Target mean nearest-neighbour distance among crystals that contain cadmium

The question here is which of the 13 crystals that contain cadmium comes to a mean nearest-neighbour distance of 2.1592 Å, to within 0.0400 Å. Calculations are done one candidate at a time, with SevenNet-l3i5 in SevenNet 0.13.0. Each candidate's mean atomic mass, known in advance, is as follows.

```
candidate	structure	mean atomic mass (u)
ZnCd3	Cu3Au type	100.65
CdCu2SiSe2S2	Fmm2	61.21
CdAg2Pb	Pmm2	133.84
CaCd2S3	Cmmm	60.18
ZnCdO2	I4_1/amd	52.45
Zn4CdGeO6	Cm	45.21
Cd3Te2Se	P-3m1	111.90
Be2Cd3Te5	R3m	99.33
Mg2Cd3Te5	R3m	102.38
Sr2CdReO6	Fm-3m	56.99
CdSnTe2	Cmmm	121.58
MgCd3O4	Cmmm	53.19
CdSnO3	Cm	55.82
```

Earlier work on crystals that contain cadmium suggests that their mean atomic masses and mean nearest-neighbour distances mostly rise together, a higher mean atomic mass going with a larger mean nearest-neighbour distance. That guided the selection here. Starting with CaCd2S3, the calculated mean nearest-neighbour distance is 2.6130 Å. As the result exceeds the target, the next candidate has a lower mean atomic mass. ZnCdO2 (52.45 u) yields 2.1279 Å. That matches 2.1592 Å closely enough, so the search stops after two runs.